We search for the pressure at which the lattice parameter b of SiGe7 (Cm) reaches 3.91 Å within 0.01 Å, computing each run with r2SCAN in VASP 6.6.1. Runs are possible only at 0, 1, 2 and 4 GPa, and the search therefore stays within this set.

At 0 GPa, the first calculation yields 3.97 Å.

The current value is too high. Since pressure usually shortens the lattice parameters, the search moves to 1 GPa, which gives 3.95 Å.

Not far enough yet. The next run goes on to 4 GPa and returns 3.91 Å.

This lies within the tolerance, and the search ends after three runs.